Finding the biaxial strain in the (11-20) plane that gives Ge4SnTe4S (R3m) a chosen in-plane stress

At what biaxial strain in the (11-20) plane does the in-plane stress of Ge4SnTe4S (R3m) reach 0.56 GPa, to within 0.10 GPa? We answer this with calculations using rev-vdW-DF2 in VASP. We can carry out runs at -1.5, -0.75, +0.75 and +1.5 % and at no other settings.

Our first calculation is made at -0.75 %. It gives -0.64 GPa. So far the value is too low. Physics gives a clear hint here: more stretching needs more tensile stress. Following that hint, we move to +0.75 % and obtain 0.57 GPa. This meets the tolerance, and no further runs are needed.